## Finding the share of Ni replaced by Co at which Ni3PtGe4 (Pm) reaches a set formation energy

This search finds the share of Ni replaced by Co that gives Ni3PtGe4 (Pm) a formation energy of -0.211 eV/atom, within 0.010 eV/atom. Each run is an r2SCAN calculation in GPAW 26.7.0. Only the settings 0, 33.3, 66.7 and 100 % can be computed.

A first calculation at 0 % returns -0.323 eV/atom. An extreme setting was tried first and returned a value below the target. The search continues on the one side left, with 66.7 %, which gives -0.241 eV/atom. A straight line through the last two runs reaches the target at about 91 %. The nearest available setting, 100 %, gives -0.193 eV/atom. No setting meets the tolerance. The results for 66.7 % and 100 % bracket the target of -0.211 eV/atom, but neither lies within tolerance. The closest is 100 %, at -0.193 eV/atom. A straight line between the two results reaches -0.211 eV/atom at about 88 %.

Each run mentioned above appears in the table below, earliest first.

\begin{tabular}{lr}
\hline
share replaced (\%) & formation energy (eV/atom) \\
\hline
0 & -0.323 \\
66.7 & -0.241 \\
100 & -0.193 \\
\hline
\end{tabular}